### Among films that contain germanium: a crystal with a target ionisation energy

Which of 10 films that contain germanium has an ionisation energy of 4.95 eV, within 0.10 eV? This is found by calculations with r2SCAN in the unnamed code, one candidate at a time.

Earlier calculations give the following values of mean nearest-neighbour distance for the candidates.

\begin{tabular}{lrrr}
\hline
candidate & crystal structure & film & mean nearest-neighbour distance (Å) \\
\hline
GeSnSb2Te5(010) & Cm & 12.4 Å & 2.808 \\
CuGeAsSe(11-20) & R3m & 7.9 Å & 2.371 \\
Mg2Ge(110) & antifluorite & 11.2 Å & 2.721 \\
Al2SiGeO7(010) & Cm & 11.8 Å & 1.706 \\
MgGeP2(010) & Pna2\_1 & 4.1 Å & 2.279 \\
Cu2GeSe3(010) & Cc & 11.9 Å & 2.370 \\
SiGeSnN4(010) & P2\_1/m & 4.7 Å & 1.761 \\
BaAlGeF(101) & P4/nmm & 7.7 Å & 2.527 \\
Cu2GeS3(010) & Imm2 & 5.5 Å & 2.200 \\
TiGeO4(010) & Cmmm & 16.1 Å & 1.875 \\
\hline
\end{tabular}

The choice is guided by earlier results for films that contain germanium. In these, a larger mean nearest-neighbour distance mostly went with a lower ionisation energy. The first choice is Mg2Ge(110), with a result of 4.04 eV. The value is too low. The next candidate, BaAlGeF(101), has a smaller mean nearest-neighbour distance (2.527 Å). For it, 2.18 eV is obtained. For BaAlGeF(101), the value moved the wrong way. The mean nearest-neighbour distance is therefore not the only factor. The search goes on. With the value too low, TiGeO4(010) is tried next for its smaller mean nearest-neighbour distance of 1.875 Å. Result: 7.95 eV. The last two results are joined by a straight line. It meets the target near a mean nearest-neighbour distance of 2.214 Å. So Cu2GeS3(010) is taken, at 2.200 Å, and gives 4.96 eV. This crystal meets the requirement. The search is finished after four runs.